At which pressure does the Fermi velocity of HgBiO2 (P4mm) reach 1.941 ×10⁵ m/s, within 0.030 ×10⁵ m/s? This is determined by calculations with r2SCAN in VASP 6.6.1. The crystal structures had been relaxed with PBE before these calculations. No settings other than 0, 2, 4 and 8 GPa were considered in the calculations.

The search is started at 0 GPa, where 1.435 ×10⁵ m/s is obtained. A value that was too low was obtained in the first run, which used one of the two extreme settings. The remaining candidates all lay on one side, and 2 GPa was taken next. The result was 1.611 ×10⁵ m/s. The target is estimated at about 5.8 GPa by a straight line through the two latest runs. The nearest setting that can be used is 4 GPa, and it gives 1.760 ×10⁵ m/s. A straight line through the last two runs reaches the target at about 6.4 GPa. The nearest available setting is 8 GPa, which gives 1.951 ×10⁵ m/s. This value lies within the tolerance, so the search was concluded after four runs.